The task is to find, among 10 crystals of space group Pmn2_1 that contain oxygen, one whose shear modulus equals 129 GPa within 3 GPa. Each candidate is calculated in turn with SevenNet 0.13.0 at the SevenNet-l3i5 level.

Earlier calculations have given the volume per atom for every candidate. These values are collected below.

```
candidate  volume per atom (Å³)
ZrGeO4                   11.522
TiTaO4                   11.549
Ca2Zr2SO5                14.886
PbSO4                    15.799
SrRu2PbO6                12.665
TiSiO4                    9.348
LuTaO4                   21.316
BaSrZr2O6                14.880
Cu2HgSiO4                12.597
La2SeSO                  24.403
```

For crystals of space group Pmn2_1 that contain oxygen, a lower shear modulus has mostly been found together with a larger volume per atom in earlier results, and candidates are chosen on this basis. The search is begun with SrRu2PbO6, for which 52 GPa is obtained. The value falls short of the target. Next, TiSiO4 is chosen for its smaller volume per atom (9.348 Å³), and 130 GPa is obtained. The crystal looked for is thus identified, its result matching the target of 129 GPa.